Search over share of Ga replaced by Al for a chosen mean nearest-neighbour distance of Ga2SbAs (P3m1)

Target for Ga2SbAs (P3m1): a mean nearest-neighbour distance of 2.5084 Å, within 0.0007 Å. I vary the share of Ga replaced by Al and calculate each setting with PBEsol in VASP 6.6.1. My calculations are restricted to 0, 12.5, 50, 75 and 100 %, so the answer has to come from those runs.

First run at 50 %: 2.5115 Å. The value is above the target, but one point is not enough to know which way to go. At 12.5 % I get 2.5088 Å. That is within the tolerance, so I stop here after two runs.